### Screening crystals of three elements by elastic constant C11

Which of 11 crystals of three elements has an elastic constant C11 of 287.8 GPa, within 10.0 GPa? Candidates are calculated one at a time, using PET-OMat-S in UPET 0.3.1. Each candidate has a mean nearest-neighbour distance from earlier calculations. These are listed below.

| candidate | structure | mean nearest-neighbour distance (Å) |
|---|---|---|
| Cu6PtAs | Fm-3m | 2.640 |
| Ti3Co4Pt | R-3m | 2.433 |
| InPdSn | P3m1 | 2.770 |
| Ag4WO4 | I4/mmm | 2.127 |
| Ni2AgIr3 | P3m1 | 2.589 |
| SiGe2Pb3 | P3m1 | 2.755 |
| Cd5Te2S3 | I-4m2 | 2.670 |
| Al2PtIr | P4/mmm | 2.638 |
| FeIr3Sn4 | R3 | 2.712 |
| TiAl5Ir | P4/mmm | 2.600 |
| NaLi2As | Heusler | 2.786 |

For crystals of three elements, mean nearest-neighbour distance and elastic constant C11 tend to move in opposite directions. Earlier results show a larger mean nearest-neighbour distance mostly paired with a lower elastic constant C11. This steers the choice. Candidate one is FeIr3Sn4. Result: 221.2 GPa. The result falls short of the target. So the search moves to a smaller mean nearest-neighbour distance, picking TiAl5Ir (2.600 Å). The result is 218.3 GPa. The rule of thumb fails for TiAl5Ir. The result moved away from the target. The mean nearest-neighbour distance is only a partial guide. To raise the result, we selected Ti3Co4Pt, whose mean nearest-neighbour distance of 2.433 Å was smaller, and obtained 288.4 GPa. The result matches 287.8 GPa. This crystal is the answer.